Out of 14 crystals that contain tellurium, the aim was to find one with a minimum direct gap of 0.9 eV, allowing 0.1 eV. Candidates were calculated one after another with rev-vdW-DF2 in VASP.

Before the search, we gathered the formation energy of each candidate from earlier calculations:

```
candidate          formation energy (eV/atom)
W4TeSe4S3 (Cm)                         -0.626
PbPTe3 (R-3)                           -0.058
BiSbTe2S (Cm)                          -0.226
ScGeSb3Te7 (P3m1)                      -0.345
Ge2Bi3SbTe8 (Pm)                       -0.168
Ge4SnTe4S (R3m)                        -0.190
Mo4TeSe4S3 (Pm)                        -0.748
ScSiTe3 (P-31m)                        -0.670
Mo4Te5Se3 (Pm)                         -0.397
GeSnBi2Te5 (R3m)                       -0.193
ZnPbTe2 (P-6m2)                        -0.161
Mo4TeSe4S3 (P3m1)                      -0.736
KNaAl2Te4 (I422)                       -0.742
Ge2BiSb3Te8 (Pm)                       -0.125
```

For crystals that contain tellurium, earlier results indicated that a higher formation energy mostly went with a smaller minimum direct gap. We used this to choose among the candidates.

The first candidate was GeSnBi2Te5, whose minimum direct gap came out as 0.4 eV. The value lay below the target, so the search moved to a lower formation energy. For ScSiTe3, with -0.670 eV/atom, the calculation gave 0.9 eV. The result was within the tolerance of the target, which identified this crystal as the one sought.